The search looks among 13 zinc-doped crystals for one with a substitution energy of 0.87 eV, within 0.10 eV. Each candidate is calculated in turn with SevenNet-0 in SevenNet 0.13.0. Earlier calculations provide the change in volume per atom of all candidates. They are collected in the table below.

\begin{tabular}{lrrr}
\hline
candidate & crystal structure & defect & change in volume (\%) \\
\hline
InAs & zinc blende & Zn-doped, cell of 32 atoms & -1.64 \\
Ni8Si3Ge & Pm & Zn-doped, cell of 24 atoms & 1.68 \\
Hf8Al3Ge & P422 & Zn-doped, cell of 24 atoms & -0.73 \\
MnGaCo2 & Heusler & Zn-doped, cell of 32 atoms & 0.01 \\
Al2GaCo2 & P3m1 & Zn-doped, cell of 30 atoms & 0.25 \\
GaAlP2 & P3m1 & Zn-doped, cell of 36 atoms & 0.22 \\
LaNiBN & P4/nmm & Zn-doped, cell of 32 atoms & 0.70 \\
Al2In2PN3 & Pmm2 & Zn-doped, cell of 32 atoms & 0.43 \\
AlGa8Ni6 & R-3 & Zn-doped, cell of 30 atoms & -0.14 \\
Mg2Al3GaO8 & C2/m & Zn-doped, cell of 28 atoms & 0.49 \\
AlGa4In3P8 & Pm & Zn-doped, cell of 32 atoms & 0.05 \\
Al2SiO5 & Pnnm & Zn-doped, cell of 32 atoms & 2.36 \\
MgO & rock salt & Zn-doped, cell of 32 atoms & 0.44 \\
\hline
\end{tabular}

For zinc-doped crystals, earlier results link a larger change in volume per atom with a higher substitution energy in most cases. The choice of the next candidate followed this rule.

The first calculation, for Zn-doped AlGa8Ni6, gives 0.27 eV. This is too low. A crystal with a larger change in volume per atom is next. This is Zn-doped Al2GaCo2, with a change in volume per atom of 0.25 %. It gives 1.15 eV. A straight line through the last two results puts the target at a change in volume per atom of about 0.13 %. Of the remaining candidates, Zn-doped AlGa4In3P8 comes nearest, with 0.05 %. It gives 0.41 eV. The value is too low. The search moves to a larger change in volume per atom. Zn-doped GaAlP2, with 0.22 %, gives 0.85 eV. The crystal meets the condition. The search took four runs.